Goal: which of 11 point defects in crystals that contain nitrogen has a defect formation energy of 2.352 eV, within 0.300 eV? Defect formation energy calculated one candidate at a time, with r2SCAN in VASP 6.6.1.

Below is the outward shift of the neighbours for every candidate, taken from earlier calculations.

| candidate | crystal structure | defect | mean outward shift of neighbours (Å) |
|---|---|---|---|
| GaAl3N4 | P3m1 | Al vacancy (site 3 of 3), cell of 31 atoms | 0.22 |
| AlGa4In3N8 | Pm | Al-on-Ga antisite (site 2 of 4), cell of 32 atoms | -0.05 |
| Ga2AsN | R3m | Ga-on-As antisite, cell of 28 atoms | -0.02 |
| AlIn2PN2 | Cm | In vacancy (site 3 of 4), cell of 35 atoms | -0.17 |
| Ta5NbN6 | Pmm2 | Nb-on-Ta antisite (site 1 of 3), cell of 24 atoms | 0.01 |
| Zr4HfN5 | I4/m | Zr vacancy, cell of 29 atoms | 0.09 |
| AlIn2N3 | P3m1 | In vacancy (site 2 of 4), cell of 35 atoms | 0.15 |
| AlGaAsN | P3m1 | Ga-on-Al antisite, cell of 36 atoms | 0.02 |
| B6P5N | Cm | P vacancy (site 3 of 3), cell of 35 atoms | 0.06 |
| Ta3CN2 | Pmm2 | C-on-N antisite (site 3 of 3), cell of 24 atoms | 0.00 |
| TaVN2 | P-6 | V vacancy (site 3 of 3), cell of 35 atoms | 0.09 |

We pick using a trend seen before in point defects in crystals that contain nitrogen. Those with a larger outward shift of the neighbours mostly have a higher defect formation energy. The trend is not assumed beyond point defects in crystals that contain nitrogen. Started with the Al-on-Ga antisite in AlGa4In3N8. Got -1.778 eV. Under target, so larger outward shift of the neighbours next. Candidate the Zr vacancy in Zr4HfN5, outward shift of the neighbours 0.09 Å. Result: 2.188 eV. Result for the Zr vacancy in Zr4HfN5 is 2.188 eV, close enough to 2.352 eV. Search ends after two runs.